A search of point defects in crystals that contain aluminium for a specified substitution energy

The aim is to find which of 12 point defects in crystals that contain aluminium has a substitution energy of 0.585 eV within 0.100 eV. Calculations with PBEsol in the unnamed plane-wave code treat the candidates one after the other. The following table collects the change in volume per atom of each candidate as obtained in earlier calculations.

| candidate | crystal structure | defect | change in volume (%) |
|---|---|---|---|
| AlNi | CsCl type | Pt-doped, cell of 32 atoms | 0.659 |
| Zr2Al4C5 | R-3m | B-doped, cell of 33 atoms | 1.353 |
| Al3Pt2 | P-3m1 | Pb-doped, cell of 45 atoms | 1.583 |
| AlAs | zinc blende | Fe-doped, cell of 54 atoms | -0.232 |
| AlRu | CsCl type | Co-doped, cell of 32 atoms | -0.756 |
| Al | I4/mmm | Pb-doped, cell of 36 atoms | 2.886 |
| TaNb3Al12 | P2/m | Ga-doped, cell of 32 atoms | -0.025 |
| AlSb | zinc blende | Pb-doped, cell of 54 atoms | 1.266 |
| Ti3Al | P6_3/mmc | W-doped, cell of 24 atoms | -0.541 |
| AlInIr6 | P4/mmm | Pd-doped, cell of 32 atoms | 0.076 |
| Al2Ru | I4/mmm | Ge-doped, cell of 48 atoms | 0.082 |
| Al2O3 | C2/m | Ge-doped, cell of 60 atoms | 1.057 |

In earlier results for point defects in crystals that contain aluminium, crystals with a larger change in volume per atom mostly show a higher substitution energy. The search relies on this trend.

We start with Pd-doped AlInIr6 and obtain a substitution energy of -0.627 eV.

This is too low, so we turn to a crystal with a larger change in volume per atom: Pt-doped AlNi, with a change in volume per atom of 0.659 %, gives 0.567 eV.

The crystal thus meets the target of 0.585 eV, and no further candidate is needed.